We have been determining, by calculation with PBEsol in the unnamed plane-wave code, which biaxial strain in the (001) plane gives Mn5Fe5Si2B4 (Cm) a mean nearest-neighbour distance of 2.0900 Å to within 0.0010 Å. The calculations could only be carried out at -3, -2, -1 and 0 %, so the answer has to be read from these settings.

The first run, at −2 %, gave 2.0766 Å.

Since stretching a crystal usually moves its atoms apart, and the value found so far was too low, the search shifted to 0 %, where the result was 2.0901 Å.

The result matches the target of 2.0900 Å within the tolerance, and with two runs made the search was finished.